## Exercise: finding a wanted transverse speed of sound among crystals that contain nickel

The task is to find, among 15 crystals that contain nickel, a crystal with a transverse speed of sound of 2.467 km/s, within 0.060 km/s. The transverse speed of sound is computed for one candidate after another, using SevenNet-0 in SevenNet. The table lists the volume per atom of each candidate. These values come from earlier calculations.

```json
[
  {"candidate": "Ni4Pt3IrSi8 (Pm)", "volume per atom (Å³)": 13.8},
  {"candidate": "ZnInNiAs (P3m1)", "volume per atom (Å³)": 17.9},
  {"candidate": "Co3Ni3Mo2 (P4mm)", "volume per atom (Å³)": 11.8},
  {"candidate": "Ni2PtRu3 (Cmmm)", "volume per atom (Å³)": 13.3},
  {"candidate": "LaNi2SiGe (I4mm)", "volume per atom (Å³)": 16.9},
  {"candidate": "LuNiAg2O4 (C2/m)", "volume per atom (Å³)": 14.1},
  {"candidate": "NiGe2 (fluorite)", "volume per atom (Å³)": 15.8},
  {"candidate": "VNiSi (half-Heusler)", "volume per atom (Å³)": 13.6},
  {"candidate": "Mn2ZnAl4Ni (Pmmm)", "volume per atom (Å³)": 13.5},
  {"candidate": "Ni4Si3Ge (P2_1/m)", "volume per atom (Å³)": 12.5},
  {"candidate": "YFeNi2Pt2 (Amm2)", "volume per atom (Å³)": 15.9},
  {"candidate": "Cs2NiPd2Se4 (Fmmm)", "volume per atom (Å³)": 29.5},
  {"candidate": "AlNi (CsCl type)", "volume per atom (Å³)": 12.0},
  {"candidate": "BeAl2Ni3 (P-3m1)", "volume per atom (Å³)": 11.1},
  {"candidate": "TiNi2Sb (P6_3/mmc)", "volume per atom (Å³)": 15.0}
]
```

Earlier results give us a guide for crystals that contain nickel. In them, the volume per atom and the transverse speed of sound mostly move in opposite directions. So a larger volume per atom points to a lower transverse speed of sound. First we take LaNi2SiGe. Its transverse speed of sound is 2.264 km/s. That value is too low. A smaller volume per atom should help, so we try NiGe2 (15.8 Å³). The result is 1.556 km/s. This is unexpected. The result for NiGe2 is further from the target, although its volume per atom pointed the other way. Other factors besides the volume per atom must matter. We carry on. We are below the target. We therefore move to a smaller volume per atom. The candidate Co3Ni3Mo2 has 11.8 Å³ and gives 2.796 km/s. The last result lies above the target. We pick LuNiAg2O4, since its volume per atom of 14.1 Å³ is larger. Its result is 1.758 km/s. A straight line through the last two results puts the target at a volume per atom of about 12.5 Å³. Of the remaining crystals, Ni4Si3Ge comes nearest, with 12.5 Å³. It gives 2.350 km/s. A linear estimate from the last two results suggests a volume per atom of about 12.2 Å³. Among those left, AlNi is nearest, at 12.0 Å³. Its result is 2.442 km/s. The tolerance is met. We have found the crystal after six runs.